**Which of the crystals of space group Fd-3m has the wanted maximum zone-centre phonon frequency without LO shift**

Here 9 crystals of space group Fd-3m are searched for a maximum zone-centre phonon frequency without LO shift of 365 cm⁻¹, within 9 cm⁻¹. PBE runs in SIESTA take them one after another.

Known from earlier calculations, the mean nearest-neighbour distance values of the candidates are as follows.

```
candidate  mean nearest-neighbour distance (Å)
LiCd                                      2.90
NaSn2                                     3.10
ZnCd                                      2.86
CdCu                                      2.76
TiS2                                      2.44
CdAg                                      2.91
LiAl                                      2.76
Nb2Hg2O7                                  2.07
MgCd                                      3.02
```

Among crystals of space group Fd-3m, those with a larger mean nearest-neighbour distance mostly have a lower maximum zone-centre phonon frequency without LO shift, according to earlier results. The choice follows that. The first candidate is Nb2Hg2O7. Its maximum zone-centre phonon frequency without LO shift comes out as 853 cm⁻¹. The last result is above the target, so the search moves to a larger mean nearest-neighbour distance. CdCu, with 2.76 Å, gives 179 cm⁻¹. Too low. A crystal with a smaller mean nearest-neighbour distance comes next: TiS2, at 2.44 Å. It gives 366 cm⁻¹. The search ends here, after three runs. This crystal is the one sought.